The biaxial strain in the (001) plane is sought at which Al2AsPO8 (I-4) has a minimum direct gap of 4.719 eV within 0.005 eV. Each run is a PBEsol calculation in GPAW 26.7.0. The choice of setting is restricted to -1.2, 0, +1.2 and +2.4 %.

At +1.2 %, the first result is 4.690 eV. The value is too low. With only one run, the direction is unknown, so -1.2 % is tried next and gives 4.747 eV.

The last two runs, joined by a straight line, reach the target at about 0.0 %. The run at 0 %, the nearest setting, yields 4.721 eV. The result is within the tolerance, so the search stops here, after three runs.